Among 11 crystals of four elements, one with a minimum direct gap of 1.4 eV, within 0.2 eV, is sought. Candidates are calculated one at a time with r2SCAN in VASP 6.6.1.

The following values of formation energy for the candidates come from earlier calculations.

| candidate | formation energy (eV/atom) |
|---|---|
| La2BeSb2S (P-6m2) | -0.8662 |
| ScGaIn2N4 (Pm) | -0.6596 |
| HfAg2PbO4 (P-6m2) | -1.3904 |
| LuScTa2O8 (P2) | -3.5642 |
| K2PO3F (Pnma) | -2.6436 |
| RbIn2AgBr8 (P-1) | -1.1711 |
| LuYSi2O7 (C2/m) | -3.5385 |
| ZrHfGe2O6 (Pmm2) | -2.4775 |
| Mg2Zn2SeS3 (P3m1) | -1.2735 |
| BaTi2SnO6 (Amm2) | -2.9602 |
| MgZrAl2O6 (R32) | -3.3043 |

Earlier results for crystals of four elements show that those with a higher formation energy mostly have a smaller minimum direct gap, and this guides the choice.

1. Calculated first, La2BeSb2S gives a minimum direct gap of 0.8 eV.
2. Since the value is too low, Mg2Zn2SeS3 follows, with its lower formation energy of -1.2735 eV/atom. The result is 2.4 eV.
3. The last two results, joined by a straight line, suggest a formation energy of about -1.0189 eV/atom. Among the remaining crystals, RbIn2AgBr8 at -1.1711 eV/atom is closest. It gives 1.3 eV.

That meets the target: RbIn2AgBr8, with 1.3 eV, found in three runs.